Using Quantum ESPRESSO with PBEsol, effective hole mass is calculated candidate by candidate to find which of 13 crystals of three elements reaches 1.26 mₑ within 0.09 mₑ.

Earlier calculations give the minimum direct gap of each candidate, as listed below.

| candidate | structure | minimum direct gap (eV) |
|---|---|---|
| GeC3O8 | C2 | 4.18 |
| HfCoBi | half-Heusler | 1.37 |
| Sc4N3F3 | C2 | 2.13 |
| Ga7AsP6 | Cm | 1.54 |
| TaVS5 | P2_1/m | 0.86 |
| Li6NCl3 | P-3m1 | 2.16 |
| ZnGeO2 | Pmc2_1 | 2.09 |
| Si3GeO8 | Cmmm | 3.87 |
| CsHF2 | I4/mcm | 6.59 |
| Al5Ga2As7 | C2 | 1.39 |
| Al7Sb3As4 | R3m | 0.49 |
| ZnGeP2 | I-42d | 1.24 |
| CaLiBr3 | cubic perovskite | 3.32 |

Earlier results for crystals of three elements indicate that those with a larger minimum direct gap mostly have a larger effective hole mass, which is used to guide the search. Starting with Ga7AsP6 yields 0.19 mₑ. Since the value is too low, Si3GeO8 is tried next, having a larger minimum direct gap of 3.87 eV. It yields 1.24 mₑ. The result matches the target of 1.26 mₑ, so this crystal is the one sought.